Among 13 crystals that contain aluminium, one with a density of states near the Fermi level of 0.519 states/eV per atom (tolerance 0.020 states/eV per atom) is sought. Each candidate is calculated in turn at the MS1 level in VASP. Values of mean nearest-neighbour distance for each candidate, from earlier calculations, are listed below.

```
candidate	mean nearest-neighbour distance (Å)
Al3Rh2Ru (P4/mmm)	2.56
Al2RhIr (Heusler)	2.58
AlMo (Cmmm)	2.69
Al3Ni2Ru (P4/mmm)	2.51
TiAl (P4/mmm)	2.82
Ti2AlMo (P4/mmm)	2.73
Al2CuIr (Heusler)	2.58
NbAl (Cmmm)	2.81
AlCu3 (Fm-3m)	2.50
AlPd (CsCl type)	2.64
Al2NiRu (Heusler)	2.53
TaAl (Cmmm)	2.80
Al2RhRu (Heusler)	2.58
```

Earlier results show that densities of states near the Fermi level of crystals that contain aluminium mostly rise with their mean nearest-neighbour distances. The choice of candidates follows this.

1. First run: Al3Rh2Ru, with a density of states near the Fermi level of 0.248 states/eV per atom.
2. The result falls short of the target. The next candidate has a larger mean nearest-neighbour distance: Ti2AlMo (2.73 Å), which gives 0.639 states/eV per atom.
3. A straight line through the last two results puts the target at a mean nearest-neighbour distance of about 2.68 Å. Of the remaining candidates, AlMo comes nearest (2.69 Å), and it gives 0.526 states/eV per atom.

This meets the target of 0.519 states/eV per atom, so the search ends with this crystal after three runs.